Finding a crystal with a given band gap among films that contain zinc

For 10 films that contain zinc, the aim was to find one with a band gap of 2.711 eV, within 0.090 eV. The band gap was obtained one candidate at a time, with r2SCAN in the unnamed plane-wave code. Listed below is the mean nearest-neighbour distance of each candidate, taken from earlier calculations.

```
candidate,crystal structure,film,mean nearest-neighbour distance (Å)
ZnInAsTe(11-20),R3m,6.4 Å,2.5229
Mg3Zn2CdO6(10-10),P31m,14.9 Å,1.9593
MgZnO2(11-20),P3m1,6.6 Å,1.9042
Zn2SeS(11-20),P3m1,9.7 Å,2.3335
Zn3Hg2Se5(100),Imm2,8.2 Å,2.4479
MgZnCdP2(11-20),–,"8 Å, Cd at the surface",2.4956
Lu4Zn2CuIr(10-10),R-3m,6.9 Å,2.8064
K2ZnCdBi2(11-20),P-6m2,7.2 Å,2.9670
Zn4BeTe2Se3(100),Imm2,4.0 Å,2.3659
Zn4SeS3(11-20),P3m1,3.8 Å,2.2616
```

Earlier results for films that contain zinc show that those with a larger mean nearest-neighbour distance mostly have a smaller band gap, and this was used to guide the choice of candidates.

1. The first calculation was done for Zn4SeS3(11-20) and gave a band gap of 3.539 eV.
2. Too high a result was obtained, and the next candidate, MgZnCdP2(11-20), was picked for its larger mean nearest-neighbour distance of 2.4956 Å. Its result is 0.688 eV.
3. The last two results, joined by a straight line, reach the target at a mean nearest-neighbour distance of about 2.3296 Å. The candidate nearest to this, Zn2SeS(11-20) (2.3335 Å), gave 2.727 eV.

This crystal is therefore the one that was looked for, and the search was ended there.